Screening crystals of three elements for a particular elastic constant C13

Which of 13 crystals of three elements has an elastic constant C13 of 111.11 GPa, within 4.00 GPa? The elastic constant C13 is calculated with PBEsol in VASP 6.6.1, one candidate at a time.

Earlier calculations provide the volume per atom of each candidate, as listed below.

```
candidate  structure  volume per atom (Å³)
CdPtF6           R-3                13.896
Hf2TiN3       I4/mmm                10.784
Sn3SeS2        P-3m1                24.548
Ca2AsBr         R-3m                27.420
Y2GaN3        I4/mmm                13.069
Sc5InN6       P4/mmm                11.441
WMoSi4        P4/mmm                13.331
Cd2SeS           R3m                26.475
TaNbTe8         P422                28.679
CaHg2Sb2       P-3m1                28.277
Zn2HgTe3      P6_3mc                30.086
TiZnO3           R-3                10.263
TiCdN2         I-42d                13.691
```

In crystals of three elements, as earlier calculations show, a larger volume per atom mostly coincides with a lower elastic constant C13. The search takes this tendency as its guide.

For Sn3SeS2, the first crystal examined, the result is 46.07 GPa. Since the value is too low, the next candidate should have a smaller volume per atom. Y2GaN3, with 13.069 Å³, gives 108.75 GPa. That matches the target of 111.11 GPa, so this crystal is the one being looked for.